We look for a crystal with a formation energy of -1.03 eV/atom, give or take 0.03 eV/atom, among 10 crystals that contain platinum. The calculations use PW91 in VASP 6.6.1 and are done for one candidate at a time.

Before the search, we gather the volume per atom of each candidate from earlier calculations into a table.

```
candidate         volume per atom (Å³)
CoPt (CsCl type)                13.717
LaPt2Si (R-3m)                  20.668
ZrPtSi2 (Pmc2_1)                16.862
NaPt3B (P6/mmm)                 15.230
PdPt3 (P4/mmm)                  15.623
AgPt3B (P6/mmm)                 15.021
NiPtAs4 (P2_1/c)                17.538
Y2Zn2AuPt (P4mm)                20.170
Mn6PtIr (P-6m2)                 11.826
LiMgPt4 (P-6)                   15.293
```

Since earlier results for crystals that contain platinum show the formation energy mostly falling as the volume per atom rises, we choose candidates with this in mind. Our first choice is LiMgPt4, which gives -0.56 eV/atom. We are above the target, so we move to Y2Zn2AuPt, with a larger volume per atom of 20.170 Å³. Its result is -0.68 eV/atom. Since the value is too high, we look for a larger volume per atom. LaPt2Si, at 20.668 Å³, gives -1.02 eV/atom. This is within the tolerance: LaPt2Si gives -1.02 eV/atom, and we stop after three runs.